At what biaxial strain in the (010) plane does the in-plane stress of GaIn4Sb2As3 (Cm) reach 1.65 GPa, to within 0.20 GPa? This is answered with a series of PBEsol calculations in VASP. The workflow supports runs at the following settings only: -1.6, -0.8, +0.8 and +1.6 %.

A first calculation at −1.6 % returns −1.60 GPa.

Because more stretching needs more tensile stress and the current value is too low, the workflow selects −0.8 % as the next setting. It returns −0.81 GPa.

A linear estimate from the last two results puts the target at roughly +1.69 %, so the next run is at +1.6 %. It gives 1.58 GPa.

This meets the target of 1.65 GPa within the tolerance, which concludes the search.